A crystal with a formation energy of -0.929 eV/atom, within 0.090 eV/atom, was searched for among 17 crystals that contain aluminium. To this end, the formation energy was computed with SIESTA 5.4.2, using vdW-DF-cx, for one candidate at a time.

Values of the mean nearest-neighbour distance are available from earlier calculations for all candidates and are collected in the following table.

| candidate | mean nearest-neighbour distance (Å) |
|---|---|
| AlAuO2 (P4/mmm) | 2.019 |
| LiZrAlPd (F-43m) | 2.744 |
| AlGaAsN (P3m1) | 2.081 |
| AlGaCu2O4 (P-3m1) | 1.889 |
| ScAlIn2N4 (R3m) | 2.225 |
| Sc2AlBi3 (P-6m2) | 2.990 |
| LiScNbAlO6 (Pm) | 1.897 |
| Al2AsP (R3m) | 2.415 |
| Al2SbAs (P-4m2) | 2.552 |
| AlBiO3 (R-3c) | 2.017 |
| AlGaO3 (R32) | 1.908 |
| Al2NiRu (P4/mmm) | 2.546 |
| AlHgSbSe (R3m) | 2.574 |
| AlInO2 (P4/mmm) | 2.076 |
| Al2In4Sb2AsP3 (Cm) | 2.542 |
| LaAlGe (I4_1md) | 2.743 |
| Sc2Al3InN6 (Cm) | 2.120 |

The choice of the next candidate was based on earlier results for crystals that contain aluminium, according to which a larger mean nearest-neighbour distance is mostly accompanied by a higher formation energy. For Al2SbAs, the first candidate, the formation energy was calculated as -0.296 eV/atom. A crystal with a smaller mean nearest-neighbour distance was required, since the result was too high. For ScAlIn2N4, with 2.225 Å, the calculation yielded -0.911 eV/atom. With this value, the crystal sought was found, and no further candidates were examined.